Which of 11 films with (100) faces that contain oxygen gives an ionisation energy of 6.11 eV? We accept results within 0.08 eV. Calculations use revPBE in SIESTA 5.4.2, one candidate at a time. Structure relaxation was done separately, with PBE.

We already have band gaps for all candidates from earlier calculations. They are listed below.

| candidate | crystal structure | film | band gap (eV) |
|---|---|---|---|
| TaVO5(100) | Pmn2_1 | 3.8 Å | 2.19 |
| ZrHfO4(100) | I-4m2 | 4.0 Å | 4.46 |
| SiGeO4(100) | Cmmm | 6.1 Å | 3.02 |
| ZrO2(100) | Pca2_1 | 5.3 Å | 3.76 |
| SrZrTiPbO6(100) | I-4 | 8.6 Å | 2.54 |
| NbAlO4(100) | C2/m | 11.7 Å | 3.24 |
| HfO2(100) | P4_2/nmc | 5.4 Å | 2.73 |
| SiGeN2O(100) | P2_1 | 19.3 Å | 3.01 |
| AlGaO3(100) | C2/m | 20.9 Å | 2.74 |
| ZnSiO3(100) | C2/m | 14.9 Å | 1.55 |
| TiWO5(100) | Pmn2_1 | 9.5 Å | 1.16 |

We pick candidates using earlier results for films with (100) faces that contain oxygen. In that group, band gaps and ionisation energies mostly rise together. For ZrO2(100), the first candidate, we get 6.89 eV. Too high. We move to a smaller band gap and try SiGeN2O(100) (3.01 eV). The result is 6.62 eV. Drawing a straight line through the last two results gives a band gap of about 1.59 eV. We pick ZnSiO3(100), whose band gap of 1.55 eV is closest. It gives 6.13 eV. This is the crystal the search was after. It took three runs to find it.